Search for the strain along [100] under uniaxial stress that brings the volume per atom of Zr2HfTaSe8 (P2/m) to 24.308 Å³, within 0.020 Å³. The values are calculated with rev-vdW-DF2 in VASP. The set of possible settings is fixed. It consists of 0, +0.8, +1.6 and +2.4 %.

A first calculation at 0 % yields 24.069 Å³.

Because stretching a crystal usually gives it more volume and the current value is too low, the next setting to try is +1.6 %. This yields 24.313 Å³.

This lies within the tolerance. The search ends.